Target: a minimum direct gap of 0.41 eV, within 0.04 eV, among 10 crystals that contain antimony. Calculations run one candidate at a time, with LDA in CP2K. The candidates, with volume per atom as known from earlier calculations:

```
candidate             volume per atom (Å³)
InBSbP (P3m1)                        21.02
Mg4SbNCl2 (I-4m2)                    19.17
B3SbO6 (C2)                          10.64
AlGa3Sb4 (P-43m)                     27.92
YNiSb (half-Heusler)                 19.93
Al2Ga2Sb3As (R3m)                    26.57
Al5Sb2As2P (Cm)                      24.06
BiSbN2O (Cc)                         15.54
AlIn3Sb3P (R3m)                      29.89
YAl2Ga2InSb6 (Cm)                    30.64
```

In crystals that contain antimony, volume per atom is a useful guide, since earlier results mostly pair a larger volume per atom with a smaller minimum direct gap. The search begins with Al5Sb2As2P, whose minimum direct gap is 0.86 eV. The value lies above the target. A larger volume per atom is called for, and Al2Ga2Sb3As, at 26.57 Å³, gives 0.38 eV. The search ends here, with this crystal as the answer.